Using the unnamed code with PBEsol, we search for the biaxial strain in the (001) plane at which RuOsB4 (Pmm2) has a density of 10.710 g/cm³, to within 0.030 g/cm³. Runs can be done at -2, -1, 0, +1 and +2 %, but not at any setting in between or beyond.

The search begins at 0 %, with a result of 10.351 g/cm³.
The value we have is too low, and we know that stretching a crystal usually lowers its density. That points us to -1 %. This run gives 10.520 g/cm³.
Drawing a straight line through the last two points puts the target near -2.1 %, so we run at -2 %, the closest setting available, and get 10.693 g/cm³.
That meets the target of 10.710 g/cm³. The search is complete after three runs.